The aim was to find the biaxial strain in the (001) plane at which the lattice thermal conductivity at 300 K of GaP (zinc blende) reached 72 W/(m K), within 2 W/(m K). This was done with PET-MAD-S 1.6 calculations in UPET. Only the settings -1.5, 0, +1.5 and +3 % were available for the runs.

The first run, at 0 %, gave 95 W/(m K).
Too high a value had been obtained, and with only one run the direction was unclear. At +3 %, the second run gave 72 W/(m K).
Since this fell within the tolerance, the search stopped after two runs.